This search covers 10 single layers. The goal is an ionisation energy of 9.056 eV within 0.070 eV, and we calculate candidates one at a time using HSE06 in VASP 6.6.1. We took structures that had already been relaxed with PBEsol.

Below is the band gap of each candidate, as found in earlier calculations.

| candidate | band gap (eV) |
|---|---|
| CuI | 3.37 |
| ZnGa2Se4 | 1.46 |
| MgGeI4 | 3.17 |
| Zr4TeSeS6 | 0.93 |
| HfPtS4 | 2.12 |
| CdNi2Br6 | 3.52 |
| CuCl | 3.27 |
| ScCl3 | 5.53 |
| Hf3Se5S | 1.28 |
| Bi3SbTeSe5 | 1.21 |

Among single layers, a larger band gap has mostly gone with a higher ionisation energy in earlier results. We use that to guide the choice.

1. The first candidate is ZnGa2Se4, and its ionisation energy comes out as 5.300 eV.
2. That is too low, so a crystal with a larger band gap is next: CdNi2Br6, whose band gap is 3.52 eV. It gives 7.407 eV.
3. A linear estimate based on the last two results gives a band gap of roughly 5.13 eV. Among those left, ScCl3 is closest at 5.53 eV. Its result is 9.089 eV.

With that, the crystal we were after is found, after three runs.